Calculations with r2SCAN+rVV10 in VASP were run on 8 crystals that contain magnesium, one at a time, to find one whose formation energy reached -0.76 eV/atom within 0.08 eV/atom.

Values of mean nearest-neighbour distance from earlier calculations, one per candidate:

| candidate | mean nearest-neighbour distance (Å) |
|---|---|
| Mg2SiGeAs4 (I-4) | 2.43 |
| MgTiO3 (P4mm) | 1.88 |
| BaMgIn3 (I-4m2) | 3.06 |
| MgGe5O6 (Pmm2) | 1.96 |
| RbMgBO3 (P6_3/mmc) | 1.74 |
| LiMgAs (half-Heusler) | 2.66 |
| Mg3CdSeS3 (R3m) | 2.47 |
| MgSn3O4 (P4mm) | 2.12 |

Guide for the choice: in earlier results for crystals that contain magnesium, those with a larger mean nearest-neighbour distance mostly also had a higher formation energy.

1. Started with MgTiO3, which gave -3.05 eV/atom.
2. To bring the value up toward the target, a larger mean nearest-neighbour distance was tried: LiMgAs, at 2.66 Å, which gave -0.89 eV/atom.
3. Below target, so the search went to BaMgIn3, whose mean nearest-neighbour distance of 3.06 Å is larger. Result: -0.50 eV/atom.

The search ended without a match. The results so far and the rule guiding the search indicated that the wanted crystal should have a mean nearest-neighbour distance between 2.66 Å and 3.06 Å, but none of the untried candidates fell in that range. The closest result was that of LiMgAs, at -0.89 eV/atom.